**Screening crystals of space group Ima2 for a given minimum direct gap**

We search 11 crystals of space group Ima2 for a minimum direct gap of 2.43 eV, within 0.20 eV, calculating one candidate at a time with PBEsol in VASP. The table below gives the known mean atomic mass of every candidate.

| candidate | mean atomic mass (u) |
|---|---|
| SiO2 | 20.03 |
| Sn2SeS3 | 68.76 |
| RbHClF | 35.23 |
| SnSiO4 | 35.13 |
| ZrSnN2 | 59.49 |
| MgZn2GeO4 | 36.46 |
| MgZrN2 | 35.89 |
| TiSnN2 | 48.65 |
| TlHClF | 64.96 |
| InTlTeSe | 131.44 |
| HfSnN2 | 81.30 |

For crystals of space group Ima2, previous calculations show a trend: as the mean atomic mass rises, the minimum direct gap mostly falls. A higher mean atomic mass therefore suggests a smaller minimum direct gap. Starting with MgZrN2, we obtain a minimum direct gap of 0.35 eV. To raise the result, we choose SiO2, whose mean atomic mass of 20.03 u is lower. The calculation gives 5.94 eV. A straight line through the last two results puts the target at a mean atomic mass of about 29.99 u. Of the remaining candidates, SnSiO4 comes nearest, with 35.13 u, and it gives 2.48 eV. Its value matches the target of 2.43 eV within the tolerance, so this is the crystal the search looked for.